The study seeks the strain along [100] under uniaxial stress at which KHf2BiO6 (Pmm2) has a band gap of 3.33 eV, within 0.01 eV. We run PBE in SIESTA 5.4.2 to find it. We take the crystal structures as relaxed with PBEsol and do not relax them again. Runs are available at -1.5, 0, +1.5 and +3 % and at no other setting.

At +1.5 %, the first calculation yields 3.24 eV.

Too low so far. Lacking a direction from a single run, we calculate at +3 % and obtain 3.16 eV.

A straight line through the last two runs reaches the target at about -0.2 %. The nearest available setting, 0 %, gives 3.33 eV.

The result lies within the tolerance, which ends the search after three runs.